The question is at which share of Si replaced by Ge the lattice parameter a of PdPtSi (P-62m) comes to 6.4899 Å, within 0.0090 Å. The runs use PBEsol in VASP 6.6.1. Only the settings 0, 33.3, 66.7 and 100 % can be computed.

At 100 %, the first run gives 6.5939 Å. Run 1 was at an end of the available range. The value was too high. The search continues on the one remaining side. Setting 66.7 % gives 6.5131 Å. Not far enough yet. Going further, to 33.3 %, gives 6.4861 Å. This matches 6.4899 Å within the tolerance. The search stops after three runs. Exactly 6.4899 Å lies at about 38.0 %, interpolated between the runs.

The table lists all runs in the order in which they were made.

<table>
<tr><th>share replaced (%)</th><th>a (Å)</th></tr>
<tr><td>100</td><td>6.5939</td></tr>
<tr><td>66.7</td><td>6.5131</td></tr>
<tr><td>33.3</td><td>6.4861</td></tr>
</table>